I looked for the biaxial strain in its plane that brings the electron affinity of HfSn2S6 (single layer) to 5.60 eV, within 0.01 eV, using r2SCAN in VASP and trying one setting after another. Bear in mind that the calculations can be set up at 0, +1.2, +2.4 and +4.8 % and at no other settings.

The first setting was 0 %, with a result of 5.56 eV. With the first run at the very end of the range and its value too low, there was just one direction left to go. +1.2 % came next and gave 5.62 eV. No setting reached the target in the end. 0 % and +1.2 % are neighbours among the available settings, and 5.60 eV lies between their results, yet neither result falls within the tolerance. The closer of the two is +1.2 %, with 5.62 eV, and a straight line between them reaches the target at about +0.8 %.